For Na2S (antifluorite), the question is which pressure gives a band gap of 2.74 eV, with a tolerance of 0.03 eV. The runs use PBE in CP2K. Calculations are available only at 0, 1.5, 3 and 6 GPa.

Starting at 6 GPa, the result is 2.98 eV. At the first setting, which lies at the edge of the range, the value was too high. The search continues on the only side left, with 1.5 GPa, and the result is 2.59 eV.

The last two runs, joined by a straight line, point to about 3.2 GPa. The nearest setting on offer is 3 GPa. It gives 2.73 eV. Since the value is now within the tolerance, no further runs are needed. The search took three runs in all.